Sought is the biaxial strain in the (100) plane at which Pb6Te2SeS3 (C2/m) has a volume per atom of 28.997 Å³, within 0.030 Å³. Calculations with PET-OMAD-S in UPET 0.3.1 are used. Only -1, -0.5, 0, +0.5 and +1 % are supported as settings for new runs.

The calculation at 0 % yields 28.639 Å³.

It is known that stretching a crystal usually gives it more volume. With the current value too low, +1 % was therefore chosen next, and 28.984 Å³ was obtained.

Since the target is reached within the tolerance, the search is complete.